We search 10 crystals of space group P2_1/m for a formation energy of −2.246 eV/atom, within 0.100 eV/atom, using r2SCAN calculations in the unnamed code, one candidate after another. Before starting, look at the mean nearest-neighbour distance of the candidates, which earlier calculations provide:

| candidate | mean nearest-neighbour distance (Å) |
|---|---|
| Ti2BC | 2.01 |
| Zr2N2O | 2.08 |
| BeGa2O4 | 1.73 |
| Sc2Si2O7 | 1.69 |
| La2Si2O7 | 1.76 |
| Ti2NiCu | 2.51 |
| HfSnS4 | 2.54 |
| Sr2ZnBiP | 2.64 |
| Y2Si2O7 | 1.72 |
| Ni3Te2 | 2.52 |

Among crystals of space group P2_1/m, earlier results show that a larger mean nearest-neighbour distance mostly goes with a higher formation energy. We use this to choose the next candidate.

1. Starting with La2Si2O7, the result is −3.469 eV/atom.
2. With the value below the target, Zr2N2O is chosen for its larger mean nearest-neighbour distance of 2.08 Å. It yields −2.307 eV/atom.

That is within the tolerance, so this crystal is the answer, found after two runs.